For TiNiGe (half-Heusler), the strain along [111] under uniaxial stress is varied until the volume per atom is within 0.01 Å³ of 14.97 Å³. All runs use r2SCAN in the unnamed plane-wave code. Runs exist for 0, +0.8, +1.6 and +2.4 % only. Other settings are not covered.

The search starts at 0 %, which gives 14.78 Å³. The current value is too low. Since stretching a crystal usually gives it more volume, the next setting is +1.6 %, which gives 14.91 Å³. From the last two points, a straight line predicts the target at about +2.34 %. Running at +2.4 %, the nearest available value, gives 14.97 Å³. That lies within the tolerance, so no further runs are made.